How the biaxial strain in the (001) plane changes the volume per atom of SiGe3 (P-4m2)

Which biaxial strain in the (001) plane gives SiGe3 (P-4m2) a volume per atom of 21.56 Å³? We accept any result within 0.09 Å³. To find out, we run r2SCAN calculations in VASP. Keep in mind that only a few settings are available. They are -3, -1.5, 0, +1.5 and +3 %.

First we try +3 %. We obtain 22.89 Å³.
The current value is too high. Here the physics helps, since stretching a crystal usually gives it more volume. The next setting is therefore +1.5 %. It gives 22.47 Å³.
A linear estimate from the last two runs points to about -1.7 %. We cannot use that exact value. The closest setting is -1.5 %, and it gives 21.61 Å³.
This result is within the tolerance. No more runs are needed.